Runs with PBE in FLEUR determine at which biaxial strain in the (10-10) plane the effective hole mass of SiC (wurtzite) comes to 0.653 mₑ, within 0.005 mₑ. The calculations use structures relaxed with PBEsol. Results can be obtained for -1.2, 0, +1.2 and +2.4 %, but not for intermediate or other settings.

We start at 0 % and obtain 0.724 mₑ. This is too high, and one run does not show which way to go. A second run at -1.2 % gives 0.765 mₑ. By linear estimate from the last two runs, the target lies at about +2.1 %. The run at +2.4 %, the nearest setting available, gives 0.643 mₑ. With the target bracketed by 0 % and +2.4 %, the run at +1.2 % gives 0.670 mₑ. No available setting reaches the target of 0.653 mₑ within tolerance. The results for the neighbouring settings +1.2 % and +2.4 % bracket it, but neither is close enough. The closest is +2.4 %, with 0.643 mₑ, and a straight line between the two results reaches the target at about +2.0 %.